To determine the strain along [0001] under uniaxial stress that gives Cr2O3 (R-3c) a volume per atom of 9.76 Å³ (within 0.01 Å³), I performed calculations with rigid-ion Morse in LAMMPS 22 Jul 2025. Calculations are available only at the following settings: -2.25, -1.5, -0.75 and 0 %.

The run at 0 %, with which I began, gives 9.82 Å³.

It is known that stretching a crystal usually gives it more volume. With the current value too high, this points me towards −1.5 %, where the result is 9.76 Å³.

This meets the target of 9.76 Å³ within the tolerance, which concludes the search.